Finding the pressure that gives AlAs (zinc blende) its wanted mean nearest-neighbour distance

At which pressure does the mean nearest-neighbour distance of AlAs (zinc blende) reach 2.457 Å, within 0.003 Å? Calculations with PBEsol in SIESTA answer this. Only the settings 0, 1.5, 3, 4.5 and 6 GPa are available for a run, and the search stays within them.

At 3 GPa, the first calculation yields 2.441 Å. At this point the value is too low. The next run uses 0 GPa, because pressure usually brings the atoms closer together, and it gives 2.473 Å.

From a straight line through the last two points, the target lies at about 1.5 GPa. The nearest setting, 1.5 GPa, gives 2.456 Å. With this value inside the tolerance, no further run is needed.